**Target minimum direct gap among crystals that contain silicon**

I look among 11 crystals that contain silicon for one with a minimum direct gap of 4.9 eV within 0.2 eV, calculating each candidate in turn with LAK in VASP 6.6.1. The crystal structures had been relaxed with r2SCAN before these calculations.

I already have the mean atomic mass for every candidate, as listed here.

```
candidate	mean atomic mass (u)
SiGeO4 (Pc)	27.45
Ru2SiGe (P2_1)	75.71
Si5Sn3 (Pm)	62.07
SiO2 (Cc)	20.03
TiSiO4 (P2_1/c)	23.32
SiCO4 (P-6m2)	17.35
Si3Ge2SnC2 (Cm)	46.53
Si2GeC5 (Cm)	23.61
Tl6SiGeF14 (Cmmm)	72.41
TiSi2GeO8 (Pm)	25.39
Si5SnC6 (Cm)	27.60
```

My choice was guided by earlier results for crystals that contain silicon. In these, a higher mean atomic mass mostly comes with a smaller minimum direct gap.

My first calculation is for Si5SnC6 and gives 3.3 eV.

To bring the value up, I pick SiCO4, with a lower mean atomic mass (17.35 u), and get 5.5 eV.

A straight line through the last two results puts the target at a mean atomic mass of about 20.15 u. Of the remaining candidates, SiO2 comes nearest (20.03 u), and it gives 6.0 eV.

The result for SiO2 moved away from the target, against the rule of thumb, so the mean atomic mass is not all that counts. I continue the search. To bring the value down, I pick SiGeO4, with a higher mean atomic mass (27.45 u), and get 5.0 eV.

With this result, the search is complete. This is the crystal I was after.